Target: a mean nearest-neighbour distance of 2.213 Å ± 0.001 Å for In2CdO4 (spinel). Runs with SevenNet-l3i5 in SevenNet 0.13.0 vary the biaxial strain in the (001) plane until the target is met. Runs are possible only at 0, +0.8, +1.6 and +2.4 %.

Starting at +2.4 %, the calculation returns 2.204 Å. The opening run takes an extreme setting. Its value comes out too low, so only the settings on one side stay in play. Next is +0.8 %, which gives 2.213 Å. The value falls within the tolerance. No further run is needed.